For Mg2ZnC3N6 (C2/m), the aim is to locate the pressure at which the density equals 3.11 g/cm³ within 0.02 g/cm³. The runs below were done with HSE06 in the unnamed code. For this question the available runs cover 0, 4, 8 and 16 GPa only.

A first calculation at 0 GPa returns 2.98 g/cm³. Given that pressure raises the density, a result that is too low calls for a move toward 4 GPa. The run there gives 3.10 g/cm³. With this the result falls inside the tolerance, so no further runs are needed.